This search asks which of 11 crystals of the CdI2 type reaches a mean nearest-neighbour distance of 2.6473 Å, with a tolerance of 0.0200 Å. The calculations use CHGNet 0.3.0 in the chgnet package and treat the candidates one by one.

The table below gives the mean atomic mass of each candidate, a value we already know before the search begins.

```
candidate	mean atomic mass (u)
Nb2C	66
Pt2Rh	164
Cu2Ir	106
PdTe2	121
Ti2O	37
IrRu2	131
PtRu2	132
BaSi2	64
Al2Co	38
RhRu2	102
Al2Cu	39
```

To choose among the candidates, we rely on earlier results for crystals of the CdI2 type. In those, a higher mean atomic mass has mostly been accompanied by a larger mean nearest-neighbour distance.

Our first choice is Ti2O. Its mean nearest-neighbour distance turns out to be 2.0907 Å. That falls short of the target, so we move to a higher mean atomic mass and calculate PtRu2 (132 u). The result is 2.6548 Å. That is close enough to 2.6473 Å, which makes this crystal the one we wanted. We needed two runs to find it.